Pressure as a control parameter for the mean nearest-neighbour distance of B2PN (P-6m2)

The mean nearest-neighbour distance of B2PN (P-6m2) was calculated with VASP at the PBE+D3 level for several values of the pressure, until a value of 1.6717 Å was reached within 0.0006 Å. The search is limited to the values 0, 1.5, 3, 4.5 and 6 GPa, at which calculations can be performed.

The first calculation, performed at 0 GPa, yielded 1.6833 Å.

The value obtained so far was too high. Since pressure usually brings the atoms closer together, the search moved to 3 GPa, which gave 1.6760 Å.

The target is reached at about 4.8 GPa according to a straight line through the last two results. At 4.5 GPa, the closest available setting, 1.6730 Å was found.

The last step went in the right direction but not far enough, so 6 GPa was tried next. It gave 1.6701 Å.

Although the target of 1.6717 Å is bracketed by the results for the neighbouring settings 4.5 GPa and 6 GPa, both deviate from it by more than the tolerance. The best agreement is found for 4.5 GPa, with 1.6730 Å. By linear interpolation, the target would be reached at roughly 5.2 GPa.